# Working out the share of S replaced by Se needed for a given lattice parameter c in Cu2AuAsS4 (P-42m)

The question was at which share of S replaced by Se the lattice parameter c of Cu2AuAsS4 (P-42m) would reach 5.54 Å, within 0.02 Å, and we answered it with PBE calculations in VASP 6.6.1. Only the settings 0, 25, 50, 75 and 100 % are admissible for the calculations.

We opened with a run at 100 %. It returned 5.68 Å.

That first run, at the outermost setting, gave a value that was too high. Nothing lay past it, so we went the other way to 75 %, and the result was 5.57 Å.

The last change helped but fell short, so the next run went further, at 50 %, and gave 5.53 Å.

This was close enough to 5.54 Å, so no further runs were needed.